# A target effective hole mass among crystals of three elements

We have 11 crystals of three elements and want one whose effective hole mass is 1.7 mₑ, plus or minus 0.1 mₑ. One candidate at a time, we calculate it with PBEsol in the unnamed code. From earlier calculations, we already know the band gap of each candidate:

| candidate | structure | band gap (eV) |
|---|---|---|
| SnPI | Cm | 0.41 |
| ZrTi3O8 | P2 | 2.79 |
| LiBiO2 | R-3m | 1.11 |
| TiSiO4 | P-3m1 | 3.33 |
| Ga6As5P | Cm | 0.62 |
| Sr3VO4 | Pm-3m | 1.03 |
| Si3CN4 | Pm | 0.79 |
| Ag8S3O | F-43m | 1.14 |
| Ga2BP3 | Cmc2_1 | 1.04 |
| ZnSn5O6 | Cm | 0.83 |
| In4Se3S | Pm | 0.38 |

Earlier results for crystals of three elements show that those with a larger band gap mostly have a larger effective hole mass. That gives us a way to choose the next candidate. Let's begin with Ga2BP3. Its effective hole mass is 0.3 mₑ. The result is below the target, so we pick a crystal with a larger band gap, namely ZrTi3O8 at 2.79 eV, and get 2.2 mₑ. The value is above the target, so we move to Ag8S3O, with its smaller band gap of 1.14 eV. It gives 0.5 mₑ. Think of it as an interval on the number line, from 1.14 eV to 2.79 eV. That's where the band gap ought to be, given the results and the rule behind the search. Every untried candidate lies outside it. The nearest point we actually reached is ZrTi3O8, at 2.2 mₑ, so the search ends there.